A crystal with a set mean nearest-neighbour distance among crystals that contain aluminium

The task is to find a crystal with a mean nearest-neighbour distance of 2.45 Å, within 0.02 Å, among 8 crystals that contain aluminium. Calculations run one by one with PET-OMat-S in UPET.

Each candidate's mean atomic mass is known in advance:

```
candidate	mean atomic mass (u)
CsKNaAlH6 (F-43m)	23
AlFeAsN (P3m1)	43
Al2AsP (Pmc2_1)	40
Al2Ga2SnO8 (C2/m)	34
Al5Sb2P3 (R3m)	47
ScAl2In3N6 (P2/m)	44
AlCu12Sn3 (P-6m2)	72
Al8Sb3As5 (Cm)	60
```

For crystals that contain aluminium, earlier results link mean atomic mass and mean nearest-neighbour distance. A higher mean atomic mass mostly means a larger mean nearest-neighbour distance. The next candidate is chosen on that basis.

The first candidate is Al2Ga2SnO8. Its mean nearest-neighbour distance comes out as 1.86 Å. That is too low. Next comes a crystal with a higher mean atomic mass: AlCu12Sn3, at 72 u. It gives 2.60 Å. Drawing a straight line through the last two results gives a mean atomic mass of about 64 u. Al8Sb3As5, at 60 u, is the nearest candidate left. Its result is 2.52 Å. By a straight line through the last two points, the target lies at a mean atomic mass of about 50 u. The next pick is Al5Sb2P3 (47 u), which gives 2.44 Å. The target was 2.45 Å. This crystal meets it. No further candidates are needed.